Calculations with PBEsol in VASP 6.6.1 were made, one candidate at a time, to find which of 11 crystals that contain aluminium reached a Grüneisen parameter of 1.7, within 0.1. Before the search, the shear modulus of every candidate was available from earlier work, and these values were tabulated as follows.

\begin{tabular}{lr}
\hline
candidate & shear modulus (GPa) \\
\hline
Al5Mo (P6\_322) & 100 \\
Al4As3P (P-43m) & 41 \\
Al4Sb3As (P-43m) & 31 \\
TiAlNi2 (Heusler) & 72 \\
Al4PN3 (P-43m) & 82 \\
VAlFe2 (Heusler) & 147 \\
Al2CdSe4 (I-4) & 20 \\
VAl3 (I4/mmm) & 105 \\
AlPt3 (I4/mcm) & 88 \\
AlB3As4 (P-43m) & 83 \\
Al2Pt (antifluorite) & 42 \\
\hline
\end{tabular}

The choice was guided by earlier results for crystals that contain aluminium, in which a higher shear modulus mostly went with a larger Grüneisen parameter.

The first candidate was VAl3, whose Grüneisen parameter came out as 1.5. This was too low, so a crystal with a higher shear modulus was tried next: VAlFe2, with a shear modulus of 147 GPa. It gave 1.7. This crystal met the target within the tolerance, which concluded the search after two runs.